## Biaxial strain in the (0001) plane and the Fermi velocity of NiMoP2 (P-3m1)

The target was a Fermi velocity of 4.630 ×10⁵ m/s, within 0.020 ×10⁵ m/s, for NiMoP2 (P-3m1), to be reached by choosing the biaxial strain in the (0001) plane. The calculations were done with PBEsol in CP2K. Runs were possible only at -1.6, -0.8, 0, +0.8 and +1.6 %.

A first run was made at 0 %, giving 4.743 ×10⁵ m/s. The value was above the target. With only one run the direction was unknown, so a second run followed at −1.6 %, giving 4.887 ×10⁵ m/s. A linear estimate from the last two runs put the target at about +1.26 %, so the next run was at +1.6 %, the closest setting available. It gave 4.526 ×10⁵ m/s. A straight line through the last two runs reached the target at about +0.68 %. The nearest available setting was +0.8 %, which gave 4.632 ×10⁵ m/s. Since this lay within the tolerance, the search was complete.